**Biaxial strain in the (001) plane as a means of setting the density of Si2Ge3Sn (C222)**

We determine the biaxial strain in the (001) plane at which the density of Si2Ge3Sn (C222) reaches 4.42 g/cm³ to within 0.01 g/cm³, using PET-OMat-S calculations in UPET. The settings considered here are limited to -2, -1, 0, +1 and +2 %.

Starting at 0 %, we obtain 4.47 g/cm³. The present value is too high. Because stretching a crystal usually lowers its density, the appropriate next setting is +1 %, and this yields 4.42 g/cm³. The target is reproduced within the tolerance, and the search terminates at this point.